We seek the share of Ir replaced by Ag for which the calculated density of ScIr (CsCl type) equals 7.6 g/cm³ within 0.3 g/cm³. All runs use PET-OMAD-S in UPET. Calculations are available only at the following settings: 0, 33.3, 66.7 and 100 %.

Starting at 0 %, the calculation gives 12.2 g/cm³. An extreme setting was used first, and the value it produced is above the target. Because no setting lies further out, the search proceeds inward to 66.7 %, which gives 8.3 g/cm³. The direction was right, but the value is still short of the target. A run further along, at 100 %, gives 6.6 g/cm³. No setting meets the target. The target of 7.6 g/cm³ lies between the results for 66.7 % and 100 %, which are neighbouring settings, but neither result is within the tolerance. The closest is 66.7 %, with 8.3 g/cm³. A straight line between the two results reaches 7.6 g/cm³ at about 80 %.